# A crystal with a set formation energy among crystals that contain tantalum

Among 12 crystals that contain tantalum, one with a formation energy of −0.323 eV/atom, within 0.030 eV/atom, is sought. Each candidate gets a separate PET-OMat-S calculation in UPET. For each candidate, the mean nearest-neighbour distance from earlier calculations is as follows:

| candidate | structure | mean nearest-neighbour distance (Å) |
|---|---|---|
| Ta5CrC6 | C2/m | 2.203 |
| Hf2Ta3C5 | Immm | 2.252 |
| ZrTa2N3 | P-6m2 | 2.251 |
| Ta2NbC3 | Cmmm | 2.234 |
| TaCrMo4N6 | P3m1 | 2.153 |
| TaNbNi6 | P4/mmm | 2.594 |
| TaNb2Al7Ni2 | Cm | 2.660 |
| Ta6Mo | C2/m | 2.799 |
| TaVIr | Pnma | 2.502 |
| MgTa2PbN4 | I-4m2 | 2.242 |
| Ta2VMoP4 | Pm | 2.463 |
| TaCuRhRu | P4mm | 2.642 |

Among crystals that contain tantalum, earlier results link a larger mean nearest-neighbour distance to a higher formation energy in most cases. The search uses this.

Candidate one is TaCrMo4N6, at −0.566 eV/atom.

A larger mean nearest-neighbour distance should raise the result, so ZrTa2N3 (2.251 Å) follows and gives −1.071 eV/atom.

The value of ZrTa2N3 went the wrong way, so the mean nearest-neighbour distance does not settle the result on its own. The search continues. Since the result lies below the target, TaNb2Al7Ni2 comes next, with a larger mean nearest-neighbour distance of 2.660 Å. Its value is −0.302 eV/atom.

That matches the target of −0.323 eV/atom, so this is the crystal sought. The search ends after three runs.